For 11 crystals that contain caesium, a mean nearest-neighbour distance of 3.11 Å is sought, within 0.07 Å. One candidate at a time is calculated, using MACE-MPA-0 in MACE 0.3.16. The table below gives the known mean atomic mass of every candidate.

```
candidate           mean atomic mass (u)
Cs2PtH6 (Fm-3m)                    51.88
Cs2MnSe2 (Ibam)                    95.74
Cs2WCl6 (Fm-3m)                    73.60
Cs2PdI6 (I4/mmm)                  125.96
Cs2S (P6_3/mmc)                    99.29
Cs2Se (P6_3/mmc)                  114.93
CsYTi2O6 (P4/mmm)                  41.35
Cs2Te (P6_3/mmc)                  131.14
Cs2MnTe2 (Ibam)                   115.19
Cs5Sr2As3 (I4/mmm)                106.46
CsPH2O4 (P2_1)                     28.74
```

For crystals that contain caesium, earlier results indicate that mean atomic mass and mean nearest-neighbour distance mostly rise together. The candidates are chosen with this in mind.

For Cs2Te, taken first, a mean nearest-neighbour distance of 3.90 Å is found. The value is too high. The next candidate, Cs2MnSe2, has a lower mean atomic mass (95.74 u). For it, 3.03 Å is obtained. The last two results are joined by a straight line. It meets the target near a mean atomic mass of 99.00 u. So Cs2S is taken, at 99.29 u, and gives 3.56 Å. Among the untried candidates, none has a mean atomic mass between 95.74 u and 99.29 u. This interval is where the wanted crystal is expected, given the results so far and the search rule. The search is therefore ended without a hit. The closest value was 3.03 Å, for Cs2MnSe2.